Of 11 crystals of space group R-3m, the one whose density equals 11.124 g/cm³ to within 0.300 g/cm³ is to be identified. Calculations are done singly, with MACE-MPA-0 using MACE.

The following table gives the known mean atomic mass of each candidate.

```
candidate  mean atomic mass (u)
Hf2CN                      95.7
Zr2Hf3N5                   78.8
Co3Ge2Se2                  68.6
TiTa3                     147.7
NbGeO4                     38.3
Zr4WC5                     60.9
Li3NbV3O8                  26.3
Ni3PtSi8                   49.7
LuY                       131.9
AlGaAg2O4                  47.1
Hf3V2N5                    70.7
```

For crystals of space group R-3m, previous results indicate that the density is mostly higher when the mean atomic mass is higher. This is used to order the candidates.

The search began with NbGeO4. Its density came out as 5.975 g/cm³.

As the value is too low, the search moved to a higher mean atomic mass, choosing Hf2CN (95.7 u). The calculation gave 13.148 g/cm³.

Drawing a straight line through the previous two results pointed to a mean atomic mass of about 79.5 u. Among those left, Zr2Hf3N5 (78.8 u) was closest. Its result was 11.000 g/cm³.

The result matches the target of 11.124 g/cm³, so this is the crystal that was looked for. The search took three runs.